For Se (P3_121), we search for the isotropic strain that yields a width of the top valence band of 1.22 eV, allowing a deviation of 0.01 eV. Each trial is a calculation with PBE in the unnamed plane-wave code. The calculations, however, can only be carried out at -1.55, -1.42, -0.33, 0, +0.51, +0.71, +2.86, +4.95 and +5.55 %, and at no other settings.

The first run, at 0 %, gives 1.27 eV. So far the value is above the target. To learn which way to go, we make a second run at -0.33 %, and it returns 1.31 eV. A straight line through the last two runs reaches the target at about +0.41 %. The nearest available setting is +0.51 %, and there the result is 1.22 eV. The target is met at +0.51 %, where the result is 1.22 eV. This took three runs.